## Dependence of the mean nearest-neighbour distance of Hf2Ti3SiCN3 (Imm2) on pressure

At which pressure does the mean nearest-neighbour distance of Hf2Ti3SiCN3 (Imm2) come to 2.134 Å, within 0.001 Å? This is determined from PBEsol calculations carried out in VASP 6.6.1. Runs can be performed at 0, 1.5, 3, 4.5 and 6 GPa and at no other settings.

The first run, at 1.5 GPa, gives 2.137 Å. The current value is too high. It is known that pressure usually brings the atoms closer together. The search therefore moves to 4.5 GPa, which yields 2.131 Å. Linear estimation from the last two results places the target near 3.0 GPa. The closest setting available is 3 GPa, where the value is 2.134 Å. The result is within the tolerance, so the search is complete after three runs.